Using CP2K at the PBE level, we search for the biaxial strain in the (10-10) plane that brings the mean nearest-neighbour distance of SiC (wurtzite) to 1.896 Å within 0.001 Å. The accessible settings are limited to 0, +1.5, +3 and +4.5 %.

Initially, at +3 %, the value is 1.901 Å.

The value so far is too high. Since stretching a crystal usually moves its atoms apart, the next run uses +1.5 % and gives 1.896 Å. Since this matches the target of 1.896 Å within the tolerance, no further runs are needed.